## Search over biaxial strain in the (110) plane for a target in-plane stress of TiCu (P4/nmm)

I wanted to find the biaxial strain in the (110) plane at which the in-plane stress of TiCu (P4/nmm) reaches 7.21 GPa, within 0.90 GPa, using HSE06 calculations in the unnamed plane-wave code. Only the settings -3, -1.5, +1.5 and +3 % are open to me for calculations.

The first run, at -3 %, gave -10.80 GPa. The last value was too low. Because more stretching needs more tensile stress, I chose -1.5 % for the next run, and it gave -4.98 GPa. The linear estimate from the two latest runs is +1.6 %. Taking the nearest setting, +1.5 %, I obtained 4.07 GPa. A straight line through the last two runs reaches the target at about +2.5 %. The nearest available setting is +3 %, which gave 7.38 GPa. The result lies within the tolerance of the target, so no further runs are needed.

All of the runs above are summarized in the following table, in chronological order.

| strain (%) | in-plane stress (GPa) |
|---|---|
| -3 | -10.80 |
| -1.5 | -4.98 |
| 1.5 | 4.07 |
| 3 | 7.38 |